## Finding the biaxial strain in the (001) plane at which PHF2 (P2_12_12_1) reaches a given minimum direct gap

The task is to find the biaxial strain in the (001) plane at which PHF2 (P2_12_12_1) has a minimum direct gap of 5.00 eV, within 0.02 eV. For this, calculations are made with PBE0@PBE in GPAW 26.7.0. For the relaxation of the crystal structures, which was done before these calculations, r2SCAN+D3(BJ) had been used. Runs are restricted to a fixed set of settings, namely -2, -1, 0, +1 and +2 %.

The search is started at 0 %, where 4.96 eV is obtained.

The result is too low, but with only one run it is not known which way the setting should be changed. A second run is therefore made at +1 %, and 5.06 eV is obtained. Settings 0 % and +1 % are neighbours, and their results enclose the target, 5.00 eV. Neither of them is close enough, so the search ends without a match. The best result, 4.96 eV, is given by 0 %. By linear interpolation, the target would be reached at about +0.4 %.